The question here is which biaxial strain in the (0001) plane gives BaNaBi (P-62m) a band gap of 0.705 eV, within 0.020 eV. I calculated it with r2SCAN in VASP. All structures come from an earlier relaxation with PBEsol. I have 0, +0.75, +1.5 and +2.25 % to choose from when setting up runs, and nothing in between.

The first run, at +0.75 %, gives 0.828 eV. Too high so far. With only one point the direction is unclear, so the second run is at +2.25 %, giving 0.674 eV. The target lies between the results at +0.75 % and +2.25 %, so I tried +1.5 %, in between. It gives 0.752 eV. I stopped here without a setting that works. The neighbours +1.5 % and +2.25 % give results on either side of 0.705 eV, and neither falls within the tolerance. +2.25 % comes closest with 0.674 eV. Interpolating linearly between them gives about +1.95 %.